Using GLLB-SC in GPAW 26.7.0, we calculate the band gap of 14 crystals that contain tin one at a time until one reaches 3.4 eV, within 0.2 eV. All structures here are relaxed beforehand with PBEsol. We already know the mean atomic mass of every candidate, as the table shows.

\begin{tabular}{lr}
\hline
candidate & mean atomic mass (u) \\
\hline
HfSi2GeSn2N8 (Cm) & 46.91 \\
Sn2SeS3 (Ima2) & 68.76 \\
GeSn3O8 (C2/m) & 46.40 \\
SnF2 (P2\_12\_12\_1) & 52.24 \\
ZnSnO3 (R-3) & 46.42 \\
GeSn3O8 (Pmmm) & 46.40 \\
Na2CdSnSe4 (C2/m) & 74.12 \\
Si3SnO8 (Fmm2) & 27.58 \\
Ge5SnTe6 (Pm) & 103.95 \\
HfSn3Se2S6 (Cm) & 73.74 \\
BaSrTiSnO6 (Pmmm) & 48.75 \\
SnH5CI3N2 (Amm2) & 45.37 \\
GeSnO4 (I4\_1/a) & 42.56 \\
Sn3N4 (P6\_3/m) & 58.88 \\
\hline
\end{tabular}

The choice follows a trend seen in earlier results for crystals that contain tin. Those with a higher mean atomic mass mostly have a smaller band gap.

For GeSn3O8 (Pmmm), our first candidate, the band gap is 2.7 eV. Since the value lies below the target, we move to a lower mean atomic mass and take GeSnO4, at 42.56 u. It yields 3.2 eV. This crystal meets the requirement, and we end the search.